**Determination of the biaxial strain in the (0001) plane that gives CaPb2 (P6_3/mmc) a prescribed mean nearest-neighbour distance**

For CaPb2 (P6_3/mmc), the biaxial strain in the (0001) plane is sought at which the mean nearest-neighbour distance equals 3.2800 Å, within 0.0030 Å. Calculations with r2SCAN+SOC, carried out in the unnamed code, provide the answer. It should be understood that results can be obtained solely at -3, -2, -1 and 0 %.

Starting at 0 %, one obtains 3.3071 Å. At this stage the result is too high. It is known that stretching a crystal usually moves its atoms apart, and the search therefore moves to -2 %, where the value is 3.2591 Å.

According to a straight line through the last two points, the target lies at about -1.1 %. Of the available settings, -1 % is nearest. It yields 3.2809 Å. The result is thus close enough to the target, and the search is complete after three runs.